This search varies the share of As replaced by P for AlInAs2 (Cm). The target band gap is 1.217 eV, within 0.080 eV. Each run is a calculation with PBEsol in VASP. Runs are possible only at 0, 16.7, 50, 83.3 and 100 %.

First run at 100 %. Result: 1.508 eV.

Run 1 was at an end of the available range. The value was too high. The search continues on the one remaining side. Setting 83.3 % gives 1.450 eV.

Drawing a straight line through the last two results points to about 16 %. The next run is at 16.7 %, the nearest possible. It gives 0.684 eV.

The last two runs define a straight line. It meets the target near 63 %. The closest setting is 50 %, which gives 1.068 eV.

No setting meets the tolerance. The neighbouring settings 50 % and 83.3 % give results on either side of 1.217 eV. Neither is close enough. The closest is 50 %, with 1.068 eV. A straight line between the two results reaches 1.217 eV at about 63 %.